Exercise: tuning the lattice parameter c of CaMg2 (P6_3/mmc) through the share of Ca replaced by Sr

We want the share of Ca replaced by Sr at which CaMg2 (P6_3/mmc) has a lattice parameter c of 10.073 Å. A deviation of up to 0.010 Å is acceptable. The calculations use PBE in VASP 6.6.1. Runs are possible only at the settings 0, 25, 50, 75 and 100 %.

A first calculation at 50 % yields 10.185 Å. This is too high. One run alone does not tell us which way to go, so we try 25 %. It gives 10.132 Å. The value moved toward the target without reaching it. So we go further, to 0 %. The result is 10.067 Å. That is close enough to 10.073 Å. No further run is needed. Interpolation between the calculated points gives about 2.3 % for exactly 10.073 Å.

The next table summarizes the runs described so far. They are listed in the order in which they were carried out.

```
share replaced (%)   c (Å)
50                  10.185
25                  10.132
0                   10.067
```